**Using strain along [110] under uniaxial stress to steer NbRu (P4/mmm) toward a chosen uniaxial stress**

The aim is to find the strain along [110] under uniaxial stress at which NbRu (P4/mmm) has a uniaxial stress of -2.61 GPa, to within 0.30 GPa. The runs use PET-OMat-S in UPET. The settings available for the runs are -2.4, -1.2, +1.2 and +2.4 %, and no others.

The search opens with a run at +2.4 %, which gives 3.31 GPa. The current value is too high. From physics, more stretching needs more tensile stress. That points us to -1.2 %, and the run gives -1.46 GPa.

From the last two runs, a linear estimate points to -2.1 %. Rounding to the nearest available setting, we run at -2.4 % and obtain -2.77 GPa. The value lies within the tolerance of the target, so no further runs are needed.

All runs so far are collected in the following table, in chronological order.

```
strain (%)  uniaxial stress (GPa)
2.4                          3.31
-1.2                        -1.46
-2.4                        -2.77
```